For Cu5Ir (R-3m), where does the lattice parameter c hit 14.572 Å, to within 0.010 Å, as we vary the pressure? We find out with PBE in SIESTA. Keep in mind, though, that runs are possible at 0, 1.5, 3 and 6 GPa and nowhere in between.

First we try 3 GPa. That gives 14.505 Å.

What we have so far is too low. Physics helps here: pressure usually shortens the lattice parameters. Following that, the next setting is 0 GPa, and it gives 14.603 Å.

Following a straight line through the last two results lands us near 0.9 GPa. Running at the closest setting, 1.5 GPa, we get 14.553 Å.

So 0 GPa and 1.5 GPa sit next to each other in the list of settings, and the target, 14.572 Å, falls between their results, yet neither is close enough. The best we can do is 1.5 GPa, which gives 14.553 Å. Drawing a straight line between the two results, the target would be reached at about 0.9 GPa.